At which biaxial strain in the (001) plane does the band gap of GaIn3P4 (Amm2) equal 0.532 eV, within 0.001 eV? PBEsol calculations in Quantum ESPRESSO are used to answer this. Runs are available at -1.5, -0.75, 0, +0.75 and +1.5 % and at no intermediate or further settings.

The run at 0 % is the first and gives 0.530 eV. The result is too low. A second run at +1.5 % is needed to see the direction of the change and gives 0.443 eV. The value moved away from the target. The next run is therefore at -1.5 %, on the opposite side, and gives 0.539 eV. The results at -1.5 % and 0 % enclose the target. A run at -0.75 %, which lies between these settings, gives 0.536 eV. Since -0.75 % and 0 % are neighbours and their results bracket 0.532 eV without either falling within the tolerance, no setting satisfies the search. The nearest result, 0.530 eV, belongs to 0 %. By linear interpolation the target would be reached at about -0.25 %.